SnSe2 (single layer): which share of Se replaced by S gives a band gap of 1.497 eV, to within 0.050 eV? Calculations with HSE06@PBE in GPAW 26.7.0 should answer this. Before these runs the structures were relaxed with a different method, PBEsol. The available settings are 0, 16.7, 50, 83.3 and 100 %. No runs are possible between or beyond them.

The first calculation, at 50 %, comes out at 1.825 eV.
The value is too high, but a single run gives no direction. Tried 16.7 % next and got 1.519 eV.
That meets the target of 1.497 eV within tolerance. No further runs needed.